### Determination of the strain along [11-20] under uniaxial stress that yields a target effective hole mass in ZnSnO3 (R3c)

For ZnSnO3 (R3c), the strain along [11-20] under uniaxial stress is sought at which the effective hole mass comes to 2.13 mₑ, with a tolerance of 0.03 mₑ. The runs are PBEsol calculations performed in GPAW. The set of settings at which runs are possible is limited to -2, -1, 0, +1 and +2 %.

A first calculation at 0 % gives 2.20 mₑ. This exceeds the target. To establish which way the value changes, a second run is made at −2 %, with the result 2.01 mₑ.

From a linear estimate based on the last two runs, the target lies at about −0.7 %. The next run is therefore made at −1 %, the nearest available setting, and gives 2.07 mₑ. The search ends without a suitable setting. Although 2.13 mₑ lies between the results for the adjacent settings −1 % and 0 %, both fall outside the tolerance. The nearer result is that for −1 %, 2.07 mₑ, and a straight line between the two reaches the target at about −0.5 %.